In this example we search among 16 crystals of space group I2_12_12_1. The goal is a Debye temperature of 339.3 K, within 20.0 K. We run PBEsol calculations in VASP 6.6.1, one candidate after another.

Each candidate has a known mean atomic mass. The following table lists them.

```
candidate,mean atomic mass (u)
CuBSeS,46
MgSiSbAs,62
SiSn,73
MgGeAsP,51
AlGaAsP,51
SiGe,50
AlAgTeSe,85
MgGeSbAs,73
AsNO,35
BeGeAsP,47
SiC,20
PNO,20
AlGaSbAs,73
CdSiSbAs,84
Na2MgSeS,36
CdAsP,73
```

Earlier work on crystals of space group I2_12_12_1 gives us a hint. If the mean atomic mass is higher, the Debye temperature is mostly lower. We follow this hint when choosing.

First we calculate MgGeSbAs. The result is 237.4 K. This result is too low. So we pick a crystal with a lower mean atomic mass. We choose MgSiSbAs, whose mean atomic mass is 62 u. It gives 267.3 K. A linear estimate from the last two results places the target near a mean atomic mass of 36 u. The closest remaining candidate is Na2MgSeS, at 36 u, giving 248.7 K. The result for Na2MgSeS moved away from the target. This goes against the rule of thumb. So the mean atomic mass is not all that counts. We continue the search. Since that is too low, SiC, with a lower mean atomic mass of 20 u, is next. Result: 921.0 K. A straight line through the last two results puts the target at a mean atomic mass of about 34 u. Of the remaining candidates, AsNO comes nearest (35 u), and it gives 342.1 K. This is the crystal we were looking for. The search stops here.